## TaVCu6Se8 (P-4m2): setting the density by changing the biaxial strain in the (001) plane

The target is a density of 5.84 g/cm³ for TaVCu6Se8 (P-4m2), with a tolerance of 0.02 g/cm³. The biaxial strain in the (001) plane is varied, and each setting is calculated with PBEsol in VASP. Only the values -2, -1, 0, +1 and +2 % can be sampled in the calculations.

We start at 0 %. The result is 6.02 g/cm³. The value so far is too high. We know that stretching a crystal usually lowers its density. The next run therefore used +2 %. It gave 5.83 g/cm³. This result lies close enough to the target of 5.84 g/cm³. The search stops after two runs. The runs, interpolated, place an exact 5.84 g/cm³ at about +1.89 %.